The aim of this search is to find which of 14 crystals that contain selenium has a formation energy of -0.77 eV/atom, within 0.05 eV/atom. The formation energy is calculated for one candidate at a time with PET-MAD-S 1.6+D3(BJ) in UPET. The known values of mean atomic mass for the candidates are collected in the table below.

| candidate | structure | mean atomic mass (u) |
|---|---|---|
| SiSeS | P3m1 | 46.37 |
| Sb4Se3SI4 | Pm | 105.30 |
| Ca3Se2S | P-6m2 | 51.71 |
| BiSb3Te4Se2 | Cm | 124.26 |
| Zn5PbSe3S3 | Cm | 72.27 |
| MoTeSe | Pmn2_1 | 100.84 |
| WMoSe3S | Pmn2_1 | 91.46 |
| Cd3HgSe2S2 | Pm | 94.99 |
| InAgSe2 | I-42d | 95.16 |
| Zn4CdSe4S | Imm2 | 72.19 |
| SnSeS | C2/m | 76.58 |
| ZrHf2Se6 | C2/m | 102.45 |
| Sb4TeSe5 | Cm | 100.95 |
| ZnPbSe2 | R3m | 107.63 |

The choice among the candidates draws on earlier results for crystals that contain selenium, in which those with a higher mean atomic mass mostly also have a higher formation energy. The search started from InAgSe2, for which the calculated formation energy is -0.50 eV/atom. Because the result is too high, a candidate with a lower mean atomic mass followed, namely WMoSe3S with 91.46 u. The calculated value is -0.77 eV/atom. This crystal is therefore the one sought, and the search is concluded after two runs.